### Minimum direct gap of Si2C3 (I-4m2) as a function of strain along [001] under uniaxial stress

The task is to find the strain along [001] under uniaxial stress at which the minimum direct gap of Si2C3 (I-4m2) reaches 2.42 eV, within 0.03 eV. HSE06 calculations in VASP 6.6.1 provide the answer. Before these runs, r2SCAN relaxes each crystal structure. We can run calculations only at -2.4, -1.2, 0, +1.2 and +2.4 %.

A first calculation at +1.2 % returns 2.61 eV. That lies above the target. One run cannot show which way to move, so the next run goes to −1.2 % and gives 2.50 eV. The linear estimate from the last two runs puts the target near −2.9 %. We run the closest setting, −2.4 %, and get 2.35 eV. This search ends without a qualifying setting. The neighbouring settings −2.4 % and −1.2 % bracket the target of 2.42 eV, and neither falls within the tolerance. The closest result belongs to −2.4 %, at 2.35 eV. Linear interpolation between the two results gives about −1.8 % for the target.